# Finding the strain along [100] under uniaxial stress that gives ScNbNi2 (Pm) a wanted density

The question here concerns ScNbNi2 (Pm): what strain along [100] under uniaxial stress brings its density to 7.136 g/cm³, give or take 0.006 g/cm³? Calculations with PBEsol, carried out in VASP, provide the answer. Runs can be made at -2.4, -1.2, 0, +1.2 and +2.4 %, but not at values in between or beyond these.

At +1.2 %, the initial run gives a value of 7.161 g/cm³.

The result up to this point is too high. It is known that stretching a crystal usually lowers its density, so the setting has to be shifted accordingly, and with +2.4 % the calculation gives 7.135 g/cm³. Since this is within the tolerance, no further runs are needed, and the search ends after two runs.